This search looks for a band gap of 2.3 eV, within 0.1 eV, among 9 crystals that contain nitrogen. Each candidate is calculated in turn, using B3LYP in the unnamed code. The crystal structures were relaxed with PBE before these calculations. The mean atomic mass is already known for each candidate:

```
candidate  structure  mean atomic mass (u)
Y2Sc3AlN6       C2/m                 35.31
BaCaNCl          R3m                 56.72
ScIn5N6         Pmm2                 58.59
InN         wurtzite                 64.41
Y2Sc3InN6         Pm                 42.63
AlIn5N6         Pmm2                 57.09
YSc2N3          Cmcm                 36.81
YScInN3         Amm2                 48.45
Ge2N2O          Imm2                 37.85
```

The search relies on a rule for crystals that contain nitrogen. From earlier results, those with a higher mean atomic mass mostly show a smaller band gap. The first candidate is AlIn5N6. Its band gap comes out as 1.2 eV. The result is below the target. Next is Y2Sc3InN6, whose mean atomic mass is lower, at 42.63 u. It gives 2.6 eV. Linear estimate: a mean atomic mass of about 45.73 u. Nearest remaining candidate: YScInN3 (48.45 u). Result: 2.3 eV. The search is complete. This is the crystal it was looking for.